Selecting one of the crystals that contain cobalt by its shear modulus

The shear modulus of 12 crystals that contain cobalt is not yet known. One with 35.2 GPa, within 3.0 GPa, is wanted. They are calculated one at a time with r2SCAN in GPAW. For each candidate, the formation energy is already known from earlier calculations. The values follow.

```
candidate,structure,formation energy (eV/atom)
Al2Co,antifluorite,-0.1977
CoGe,P2_13,-0.0473
MnCo2Si,Heusler,-0.4932
LiCoIrSi,F-43m,-0.5088
MnCo2Ge,Heusler,-0.2883
CoGe2,I4/mcm,0.0347
CoSiGe,P4/nmm,-0.1877
ZrCoAs,half-Heusler,-0.9164
FeCo,CsCl type,-0.2320
CoGe2,rutile,0.0469
ZrCoP,half-Heusler,-1.0159
CoGe2,I4/mmm,0.3595
```

For crystals that contain cobalt, earlier results link formation energy and shear modulus. A higher formation energy usually comes with a lower shear modulus. The next candidate is chosen on this basis.

The first calculation, for ZrCoAs, gives 90.6 GPa. That is too high. The next candidate has a higher formation energy. It is CoSiGe, at -0.1877 eV/atom, and it gives 54.8 GPa. A straight line through the last two results reaches the target at a formation energy near 0.2113 eV/atom. The closest candidate still left is CoGe2 (I4/mmm) (0.3595 eV/atom), which gives 37.2 GPa. This crystal meets the target of 35.2 GPa. The search stops here.